Which of 10 crystals of three elements has a shear modulus of 133.2 GPa, within 3.0 GPa? The shear modulus is calculated for one candidate at a time with MACE-MPA-0+D3(BJ) in MACE. Earlier calculations provide the mean nearest-neighbour distance for all candidates, shown in the table.

| candidate | structure | mean nearest-neighbour distance (Å) |
|---|---|---|
| GdGa3O6 | Cm | 1.91 |
| Hg7Te5Se2 | Cm | 2.76 |
| GaIn3P4 | Amm2 | 2.47 |
| Zr2Hf3Se10 | P-3m1 | 2.68 |
| TiNiCl6 | R3 | 2.35 |
| Ge2AsP | Cm | 2.40 |
| Mg4Zn3O7 | R-3m | 2.12 |
| GeTeO4 | Cmmm | 1.96 |
| Zn5TeC2 | P-62m | 2.10 |
| Si5SnC6 | P3m1 | 1.90 |

The choice is guided by a trend seen in earlier results for crystals of three elements: those with a larger mean nearest-neighbour distance mostly show a lower shear modulus.

The first candidate is Mg4Zn3O7, with a shear modulus of 89.3 GPa. To bring the value up, a crystal with a smaller mean nearest-neighbour distance is chosen: Si5SnC6, at 1.90 Å. It gives 134.2 GPa. This is the crystal the search was looking for, found after two runs.